At what share of In replaced by Al would the Poisson's ratio of InN (zinc blende) reach 0.2957, within 0.0030? Calculations with PBEsol in VASP were used to find out. Only a fixed set of settings was available for the simulations: 25, 50, 75 and 100 %.

A first calculation at 25 % yielded 0.3118. Since the first run, at one end of the settings, had landed too high, the remaining candidates all lay on one side of it. The calculation at 50 % followed and returned 0.2957. This result fell within the tolerance, so no further runs were needed. In all, the search took two runs.